Target: Fermi velocity of CrMoCN (P3m1) equal to 4.492 ×10⁵ m/s, within 0.030 ×10⁵ m/s. The biaxial strain in the (0001) plane needed is found from PBEsol calculations in CP2K. Only the settings -2, -1, 0, +1 and +2 % are available for calculation.

The search begins at -1 %, which gives 4.351 ×10⁵ m/s. Below target. To learn the direction, +1 % is tried next: 4.114 ×10⁵ m/s. The linear estimate is about -2.2 %. Nearest setting: -2 %. Result: 4.494 ×10⁵ m/s. This meets the target of 4.492 ×10⁵ m/s within the tolerance. No further runs were made.